Searching films with (010) faces for a given electron affinity

Among 8 films with (010) faces, which one has an electron affinity of 4.2 eV, within 0.1 eV? I find out with LDA calculations in GPAW, one crystal at a time. I took crystal structures that had already been relaxed with HSE06. The table below lists the band gap of each candidate, taken from earlier calculations.

| candidate | crystal structure | film | band gap (eV) |
|---|---|---|---|
| Ba2SrS3(010) | Immm | 9.3 Å | 2.050 |
| BaMgF4(010) | Cmc2_1 | 21.9 Å | 6.424 |
| InAlN2(010) | Pna2_1 | 10.0 Å | 1.321 |
| SrAgBiSe3(010) | P2_1/m | 10.4 Å | 1.388 |
| CaAl2O4(010) | P2_1/m | 9.4 Å | 4.032 |
| Sc2TeS2(010) | Immm | 12.6 Å | 1.026 |
| AlGa2As2P(010) | Imm2 | 17.8 Å | 0.857 |
| Ag2SnTe2Se(010) | Cmc2_1 | 13.4 Å | 0.242 |

To pick candidates, I rely on what earlier results show for films with (010) faces: those with a larger band gap mostly have a smaller electron affinity.

I begin the search with AlGa2As2P(010) and obtain 4.5 eV.

Too high. The next candidate should have a larger band gap, so I pick InAlN2(010) (1.321 eV), which gives 4.5 eV.

Since the value is too high, I move to Ba2SrS3(010), whose band gap is larger at 2.050 eV. The result is 2.5 eV.

I draw a straight line through the last two points and read off a band gap of about 1.430 eV. Among those left, SrAgBiSe3(010) (1.388 eV) is nearest, and I get 4.2 eV.

This is the crystal I was after, which ends the search.